The question is which of 8 crystals of space group Amm2 has a volume per atom of 18.275 Å³, within 0.300 Å³. The volume per atom is calculated one candidate at a time with PET-OMAD-S in UPET 0.3.1.

The known mean atomic mass of each candidate is given in the following table.

```
candidate,mean atomic mass (u)
In2Cu3Sb,90.34
VMoSi3Ge,50.63
Si15Sn,33.75
LiB2C4,10.94
Zr2Ru3MoSi3,73.98
TiNbSi4,42.19
CaTiO3,27.19
AlGa2In3N6,49.58
```

The choice of candidates follows a trend seen in earlier results for crystals of space group Amm2. In these, a higher mean atomic mass usually comes with a larger volume per atom. The search begins with LiB2C4, which gives a volume per atom of 9.461 Å³. The result falls short of the target. So we choose Zr2Ru3MoSi3, whose mean atomic mass is higher at 73.98 u. Its result is 14.924 Å³. The target is higher than this result. A candidate with a higher mean atomic mass is therefore chosen. In2Cu3Sb, at 90.34 u, gives 18.087 Å³. This is the crystal that was looked for. No further candidates need to be checked.